Which of 10 crystals of three elements has a Young's modulus of 41 GPa, within 10 GPa? The Young's modulus is calculated for one candidate at a time, with MS2 in VASP 6.6.1. Earlier calculations give the mean nearest-neighbour distance of each candidate. The table lists these values.

```
candidate,structure,mean nearest-neighbour distance (Å)
CsGeCl3,cubic perovskite,2.8504
ZrPdSn,half-Heusler,2.7384
ScIn3N4,Pm-3m,2.3102
ScInN2,P4/mmm,2.2889
ZrPtSn,half-Heusler,2.7453
Ca3GeAs,Pm-3m,2.9623
CsSnCl3,cubic perovskite,3.0068
Sc3InN4,Pm-3m,2.2740
CsCdCl3,cubic perovskite,2.8513
CsPbCl3,cubic perovskite,3.0678
```

Among crystals of three elements, a larger mean nearest-neighbour distance mostly goes with a lower Young's modulus. This follows from earlier results and guides the search.

First, ScIn3N4 is calculated. The result is 272 GPa.

This is too high, so the next candidate has a larger mean nearest-neighbour distance: CsCdCl3, with 2.8513 Å. It gives 42 GPa.

This crystal is the one we looked for. The search ends here.